A crystal with a Debye temperature of 264 K, to within 6 K, is to be found among 11 crystals that contain tin. Each candidate is calculated in turn with PBEsol in the unnamed plane-wave code. Listed below, for each candidate, is the mean nearest-neighbour distance as obtained in earlier calculations.

| candidate | structure | mean nearest-neighbour distance (Å) |
|---|---|---|
| Sn5Te4Se | I4/mmm | 3.068 |
| CuPdSn | I4/mmm | 2.637 |
| In2SnTe | I-42d | 2.822 |
| ZnSnTe2 | Cm | 2.800 |
| Si3Ge4SnC8 | Fmm2 | 1.941 |
| Zr2AuRhSn2 | R3m | 2.691 |
| MgSnAsP | R3m | 2.515 |
| V6AlSn | Pm-3 | 2.373 |
| SiGe6Sn5 | P31m | 2.539 |
| Si5Sn3 | Pmm2 | 2.470 |
| ZnNiSn2 | P-3m1 | 2.553 |

The choice was guided by earlier results for crystals that contain tin, in which the Debye temperature is mostly lower where the mean nearest-neighbour distance is larger.

The search begins with Si5Sn3, which gives 337 K. The last value lies above the target. Moving to a larger mean nearest-neighbour distance, CuPdSn (2.637 Å) is calculated, and 261 K is obtained. The target of 264 K is matched within the tolerance by this crystal, and the search was closed after two runs.